Finding the pressure that gives In3Ni2Au (Cccm) its wanted density

The task: find the pressure that gives In3Ni2Au (Cccm) a density of 10.217 g/cm³, within 0.030 g/cm³. We use PBEsol in VASP. The available runs use 0, 2.5, 5 and 7.5 GPa, and nothing lies in between.

The search begins at 0 GPa, which gives 9.816 g/cm³. The current result is too low. Since pressure raises the density, the next run moves to 5 GPa, which gives 10.222 g/cm³. This meets the target of 10.217 g/cm³ within the tolerance, after two runs in total. Exactly 10.217 g/cm³ would correspond to about 4.94 GPa, interpolating between the runs.